Calculations with optB88-vdW in VASP were made, one candidate at a time, to find which of 9 crystals of the NiAs type reached a Fermi velocity of 4.620 ×10⁵ m/s, within 0.300 ×10⁵ m/s. Before these calculations, the structures had been relaxed using PBE. For all candidates, the mean atomic mass had already been established. It is listed below.

| candidate | mean atomic mass (u) |
|---|---|
| TiS | 39.96 |
| AuSn | 157.84 |
| CrAs | 63.46 |
| CoSn | 88.82 |
| CrSb | 86.88 |
| CrP | 41.48 |
| PtSn | 156.90 |
| CuSn | 91.13 |
| RhSn | 110.81 |

The choice was guided by earlier results for crystals of the NiAs type, in which a higher mean atomic mass mostly went with a higher Fermi velocity.

Starting with RhSn, the Fermi velocity was found to be 7.969 ×10⁵ m/s. Since the result was too high, the next candidate was chosen with a lower mean atomic mass. This was CrSb (86.88 u), which gave 4.503 ×10⁵ m/s. The search therefore ended with this crystal, which came within the tolerance of the target.